**Biaxial strain in the (0001) plane needed for a given strain normal to the plane of Zn2SiSnO6 (R3)**

This search looks for the biaxial strain in the (0001) plane at which Zn2SiSnO6 (R3) has a strain normal to the plane of 0.78 %, within 0.20 %. Each run uses r2SCAN in the unnamed code. Runs are available only at -2.4, -1.2, +1.2 and +2.4 %.

Run one is at -2.4 % and gives 1.76 %.

So far the result is too high. Because a crystal that is stretched in a plane usually gets thinner across it, the search moved to -1.2 %. That run gave 0.84 %.

This is within the tolerance of the target, so the search stops.